Picking a candidate from crystals that contain molybdenum with a given volume per atom

Out of 12 crystals that contain molybdenum, the goal is one with a volume per atom of 21.63 Å³, within 0.30 Å³. Candidates are calculated one after another with rev-vdW-DF2 in VASP 6.6.1.

The mean atomic mass of each candidate, known in advance, is listed here.

```json
[
  {"candidate": "TiMo2S6", "structure": "P-31m", "mean atomic mass (u)": 48},
  {"candidate": "Zr2Mo3Sn2C3", "structure": "P3m1", "mean atomic mass (u)": 74},
  {"candidate": "Mo3SnTe8", "structure": "P-6m2", "mean atomic mass (u)": 119},
  {"candidate": "TiMoC", "structure": "P3m1", "mean atomic mass (u)": 52},
  {"candidate": "W3MoTe4Se4", "structure": "Cm", "mean atomic mass (u)": 123},
  {"candidate": "TaMoTe2S2", "structure": "P-6m2", "mean atomic mass (u)": 99},
  {"candidate": "Mo2SeS3", "structure": "P3m1", "mean atomic mass (u)": 61},
  {"candidate": "ReMo3Te3S5", "structure": "Pm", "mean atomic mass (u)": 85},
  {"candidate": "Nb2Mo2SeS7", "structure": "P3m1", "mean atomic mass (u)": 57},
  {"candidate": "ZrMoTe3Se", "structure": "Pm", "mean atomic mass (u)": 108},
  {"candidate": "Mo2Sn3S10", "structure": "C2/m", "mean atomic mass (u)": 58},
  {"candidate": "MoSnCl4", "structure": "P2/m", "mean atomic mass (u)": 59}
]
```

A rule of thumb from earlier work on crystals that contain molybdenum: where the mean atomic mass is higher, the volume per atom is mostly larger. This guides the choice here.

I started with Mo2SeS3, which gives 18.20 Å³.

The result is below the target, so I moved to a crystal with a higher mean atomic mass, namely ReMo3Te3S5 (85 u). That gives 20.60 Å³.

A linear estimate from the last two results suggests a mean atomic mass of about 95 u. Among those left, TaMoTe2S2 is closest with 99 u. Its result is 21.54 Å³.

So this crystal is the one, found after three runs.